This part asks at which strain along [001] under uniaxial stress the uniaxial stress of VO2 (Pnma) comes to -0.932 GPa, with a tolerance of 0.200 GPa. To answer this, calculations were run with r2SCAN in the unnamed code. It should be kept in mind that runs are possible only at -2, -1, +1 and +2 %.

The value at +1 %, the first setting tried, is 0.873 GPa. The current result is too high. From physics it is known that more stretching needs more tensile stress. Following this, the next run used -2 % and gave -1.695 GPa.

A straight line through the last two runs reaches the target at about -1.1 %. The nearest setting available is -1 %, which gives -0.793 GPa. This result is close enough to the target of -0.932 GPa, and the search stops after three runs.